I looked for the biaxial strain in the (10-10) plane that brings the volume per atom of Ga7As2P5 (R3m) to 22.655 Å³, within 0.070 Å³, using revPBE+D3 in SIESTA and trying one setting after another. I should add that I can only run the calculations at -1.5, 0, +1.5 and +3 % and at nothing in between.

At 0 %, the first calculation came out at 21.655 Å³. The value so far was too low, and since stretching a crystal usually gives it more volume, the next setting had to lie on the side that corrects this. I chose +1.5 %, which gave 22.136 Å³. A straight line through the last two runs reaches the target at about +3.1 %, and the nearest setting available is +3 %, which gave 22.622 Å³. Since this lies within the tolerance, the search was complete after three runs.